**The band gap of crystals that contain indium: a screening study**

PBE calculations in VASP 6.6.1, done one candidate at a time, are used to find which of 10 crystals that contain indium has a band gap within 0.07 eV of 0.80 eV. The atomic positions and cell shapes had already been relaxed with PBEsol, not with the method used for these calculations.

For all candidates, the mean atomic mass is known in advance:

| candidate | structure | mean atomic mass (u) |
|---|---|---|
| Al3Ga2InAs6 | Pm | 65.4 |
| In2AuSn2 | Aea2 | 132.8 |
| In2O3 | Ia-3 | 55.5 |
| AlInBiP | R3m | 95.4 |
| ZnIn2Se4 | spinel | 87.3 |
| ScAlGa4In2O12 | P1 | 38.6 |
| ScIn2Cu3O6 | C2/m | 46.8 |
| AlGaInN3 | Cc | 42.3 |
| AlGa3In2Sb4As2 | Cm | 91.9 |
| InCuO2 | R3m | 52.6 |

Earlier results for crystals that contain indium show that those with a higher mean atomic mass mostly have a smaller band gap, and we use this to guide the choice. Starting with AlGaInN3, we obtain 1.72 eV. The value is too high. Al3Ga2InAs6, whose mean atomic mass is higher at 65.4 u, comes next and gives 0.77 eV. The result is within the tolerance, so this is the crystal we were looking for.